At which share of As replaced by Sb does the Debye temperature of AlAs (zinc blende) come to 338 K, within 4 K? We answer this with PET-OMAD-S calculations in UPET. Calculations are available only at 0, 25, 50, 75 and 100 %.

We begin at 0 %, which gives 367 K. At the extreme setting the first result was too high, which leaves settings on one side only. The next run, at 50 %, gave 318 K. From the last two runs, a linear estimate puts the target at about 30 %. The closest available setting is 25 %, which gives 339 K. This value falls within the tolerance, and no further runs are needed.